### Search over strain along [0001] under uniaxial stress for a given transverse strain of CuAuSn2 (P-3m1)

For CuAuSn2 (P-3m1), the strain along [0001] under uniaxial stress is varied until the transverse strain is within 0.1 % of −0.8 %. The runs use LDA in VASP. No runs can be made at settings other than -3, -1.5, +1.5 and +3 %.

At +1.5 %, the first calculation gives −0.4 %. The next run uses +3 % and gives −0.9 %. It was chosen because the value so far is too high and a crystal that is stretched in one direction usually shrinks across it. This run is within the tolerance. No further settings are tried. Exactly −0.8 % would correspond to about +2.70 %, by interpolation between runs.